Among 11 crystals that contain oxygen, we look for one with an elastic constant C44 of 131.23 GPa, to within 4.00 GPa. Calculations use SevenNet-0+D3(BJ) in SevenNet, one candidate per run. We start from the formation energy of each candidate, known from earlier calculations:

```
candidate,formation energy (eV/atom)
Ba2TaAlO6 (P4/mmm),-3.08
ZrPbI2O2 (P4mm),-1.92
Hg3PBrO4 (P2_13),-1.19
Zr3Hf2O10 (R-3m),-3.47
SnSiO4 (F-43m),-2.02
Mg2HfSiO6 (R3),-3.02
Lu4Ti3O12 (R-3),-3.47
Sc2AsPO8 (I-4m2),-2.67
ZrHfSiGeO8 (I-4),-2.93
GaTlBi2O6 (P-6m2),-1.27
Na2TaNbO6 (R3),-2.61
```

For crystals that contain oxygen, earlier results show that the elastic constant C44 is mostly lower where the formation energy is higher. We let this guide the search. Candidate one: Na2TaNbO6. Result: 46.07 GPa. The result is below the target, which points to a crystal with a lower formation energy. For Zr3Hf2O10, with a formation energy of -3.47 eV/atom, the value obtained is 132.85 GPa. This is the crystal we were looking for, so the search ends here.